Among 14 crystals of four elements, we look for one whose effective electron mass comes to 0.68 mₑ, with a tolerance of 0.04 mₑ. We compute the effective electron mass candidate by candidate, using PBEsol+U in VASP. We first relax all structures with PBE and then carry out the calculations on them.

Each candidate's band gap is known from earlier calculations. The values are as follows.

```
candidate     structure  band gap (eV)
MgZn4CdO6            Cm            0.9
BaSn2PbO6          Amm2            0.6
SrCaSn2O6        P4/mmm            1.1
CrAgSeS             R3m            0.4
TaNb2VO10            P1            1.8
Gd2AlGaO6           R-3            4.5
Zr2HfSnO8          Pmm2            2.4
Ca2Zn3Te3Se2        R3m            0.6
ZrHfTi2S8            Pm            0.8
MgZn2Cd3O6           Cm            0.4
YTiTa2O8             C2            1.5
Zn3Cd4Te6Se         R3m            0.4
NaLaZr2O6          Cmmm            2.6
Zn5CdSeS5          P3m1            1.3
```

The choice follows a trend from earlier results. In crystals of four elements, the effective electron mass is mostly larger when the band gap is larger.

1. We start with CrAgSeS, whose effective electron mass comes out at 0.36 mₑ.
2. With the result below the target, we turn to a larger band gap. The candidate Zn5CdSeS5 has a band gap of 1.3 eV and gives 0.15 mₑ.
3. Instead of approaching the target, the result for Zn5CdSeS5 moves away from it. So the band gap is only part of the picture, and we carry on. To raise the result, we look for a crystal with a larger band gap. NaLaZr2O6, at 2.6 eV, gives 0.67 mₑ.

The result falls within the tolerance, so this is the crystal the search is after.